**Rb2LaAgCl6 (Fm-3m): volume per atom against biaxial strain in the (110) plane**

At what biaxial strain in the (110) plane does the volume per atom of Rb2LaAgCl6 (Fm-3m) reach 32.56 Å³, within 0.04 Å³? To be settled by r2SCAN calculations in GPAW 26.7.0. Possible settings for the runs: -1.5, -0.75, 0, +0.75 and +1.5 % only.

The first calculation, at 0 %, comes out at 32.39 Å³. The result is too low, and stretching a crystal usually gives it more volume. Moved to +0.75 % accordingly, which gives 32.56 Å³. That meets the target of 32.56 Å³ within tolerance. No further runs needed.